Which share of Cd replaced by Hg brings the mean nearest-neighbour distance of ZnCd3S4 (Amm2) to 2.465 Å? We accept results within 0.001 Å. Each run is done with SevenNet at the SevenNet-l3i5 level. Only the settings 0, 33.3, 66.7 and 100 % are available for runs.

Run 1 is at 66.7 % and gives 2.473 Å.

The value is above the target. To find the direction, a second run is made at 100 %. The result is 2.480 Å.

A linear estimate from the last two points puts the target near 29 %. We run 33.3 %, the closest setting. It gives 2.471 Å.

The last change helped but did not reach the target. We go further, to 0 %, and get 2.465 Å.

This value is close enough to the target of 2.465 Å. The search took four runs.